Which of these 11 crystals that contain germanium has an effective hole mass of 0.69 mₑ, within 0.07 mₑ? I calculated the effective hole mass with TASK in GPAW, one candidate at a time. Structure relaxation was done earlier with PBEsol, and I kept those structures here. I collected the band gap of the candidates from earlier calculations in this table:

```
candidate      structure  band gap (eV)
ZrHfSiGeO8            Pm           3.83
HfGe5N8              I-4           2.51
TiNiGe      half-Heusler           0.86
TiPdGe      half-Heusler           0.85
ZrGeO4              Cmmm           2.64
BaAlGeH             P3m1           1.37
HfGeO4              Cmmm           2.97
Si4GeSn            I-4m2           0.67
SiGe2SnO8           Imm2           3.32
BaGeO3              Amm2           2.18
Si4GePb             Imm2           0.43
```

I chose the next candidate using a trend from earlier results for crystals that contain germanium: where the band gap is larger, the effective hole mass is mostly larger as well. The search starts at ZrGeO4, whose effective hole mass is 1.90 mₑ. Above the target, so I went to a smaller band gap. Si4GeSn (0.67 eV) gives 0.16 mₑ. From a linear estimate over the last two runs, the band gap should be about 1.27 eV. The closest remaining candidate is BaAlGeH at 1.37 eV, which gives 1.30 mₑ. A straight line through the last two results puts the target at a band gap of about 1.00 eV. The nearest candidate left is TiNiGe (0.86 eV), and it gives 0.73 mₑ. That matches the target of 0.69 mₑ within the tolerance, so this crystal is the one, found after four runs.